Among 16 films with (001) faces, we look for an ionisation energy of 5.230 eV within 0.100 eV, running PBEsol calculations in GPAW 26.7.0 for one candidate at a time.

The candidates and their mean nearest-neighbour distances, known from earlier calculations, appear in the table.

```json
[
  {"candidate": "PbSe(001)", "crystal structure": "rock salt", "film": "18.5 Å", "mean nearest-neighbour distance (Å)": 2.90},
  {"candidate": "Te11Se(001)", "crystal structure": "C2", "film": "5.9 Å", "mean nearest-neighbour distance (Å)": 2.92},
  {"candidate": "MgTa2O6(001)", "crystal structure": "P4_2/mnm", "film": "13.8 Å", "mean nearest-neighbour distance (Å)": 1.93},
  {"candidate": "CaZnF4(001)", "crystal structure": "I4_1/a", "film": "8.2 Å", "mean nearest-neighbour distance (Å)": 1.97},
  {"candidate": "ZrSiO4(001)", "crystal structure": "I4_1/a", "film": "7.8 Å", "mean nearest-neighbour distance (Å)": 1.74},
  {"candidate": "SrF2(001)", "crystal structure": "Pnma", "film": "11.1 Å", "mean nearest-neighbour distance (Å)": 2.41},
  {"candidate": "KVSe2(001)", "crystal structure": "C2/c", "film": "5.2 Å", "mean nearest-neighbour distance (Å)": 2.53},
  {"candidate": "Na3AlP2(001)", "crystal structure": "Ibam", "film": "9.0 Å", "mean nearest-neighbour distance (Å)": 2.58},
  {"candidate": "Sr2TiO4(001)", "crystal structure": "I4/mmm", "film": "6.3 Å", "mean nearest-neighbour distance (Å)": 2.15},
  {"candidate": "Al2O3(001)", "crystal structure": "C2/m", "film": "10.9 Å", "mean nearest-neighbour distance (Å)": 1.77},
  {"candidate": "InI(001)", "crystal structure": "Cmcm", "film": "9.4 Å", "mean nearest-neighbour distance (Å)": 3.16},
  {"candidate": "CuAgCl2(001)", "crystal structure": "–", "film": "11 Å, Cu at the surface", "mean nearest-neighbour distance (Å)": 2.45},
  {"candidate": "Li3Ag2I5(001)", "crystal structure": "–", "film": "15 Å, Ag at the surface", "mean nearest-neighbour distance (Å)": 2.93},
  {"candidate": "ZrHfO4(001)", "crystal structure": "P2_1/c", "film": "10.7 Å", "mean nearest-neighbour distance (Å)": 2.01},
  {"candidate": "Rb2CuBr2Cl2(001)", "crystal structure": "Cmce", "film": "10.7 Å", "mean nearest-neighbour distance (Å)": 2.60},
  {"candidate": "Ir2SbAsS2(001)", "crystal structure": "P2_1", "film": "5.9 Å", "mean nearest-neighbour distance (Å)": 2.35}
]
```

The choice follows a trend from earlier results for films with (001) faces: where the mean nearest-neighbour distance is larger, the ionisation energy is mostly lower. The search begins with SrF2(001). Its ionisation energy is 7.263 eV. The result is too high, so we move to a crystal with a larger mean nearest-neighbour distance: InI(001), with 3.16 Å. It gives 5.150 eV. The search ends with InI(001), which gives 5.150 eV and meets the target.